Searching crystals of the Cu3Au type for a given maximum zone-centre phonon frequency without LO shift

The question is which of 12 crystals of the Cu3Au type has a maximum zone-centre phonon frequency without LO shift of 74 cm⁻¹, within 5 cm⁻¹. The maximum zone-centre phonon frequency without LO shift is calculated for one candidate at a time with CHGNet 0.3.0 in the chgnet package. Here is the volume per atom for each candidate, taken from earlier calculations:

```
candidate  volume per atom (Å³)
TaIr3                    15.147
NiPt3                    14.654
Ni3Sb                    12.919
Ni3Pt                    12.122
YIn3                     25.160
FeIr3                    13.719
MgAg3                    18.134
LiAl3                    16.317
ScPt3                    16.256
Ag3Au                    17.992
LaIn3                    27.546
ZnAg3                    17.204
```

Among crystals of the Cu3Au type, the earlier results show a trend: a larger volume per atom mostly comes with a lower maximum zone-centre phonon frequency without LO shift. This tells us where to look.

The first candidate is TaIr3, with a maximum zone-centre phonon frequency without LO shift of 102 cm⁻¹.

Since the result is too high, I moved to a crystal with a larger volume per atom, namely ZnAg3 (17.204 Å³), which gives 156 cm⁻¹.

The rule of thumb fails for ZnAg3, whose result is further off. The volume per atom is only part of the picture, so the search continues. Since the result is too high, I moved to a crystal with a larger volume per atom, namely YIn3 (25.160 Å³), which gives 70 cm⁻¹.

So this is the one, and the search ends after three runs.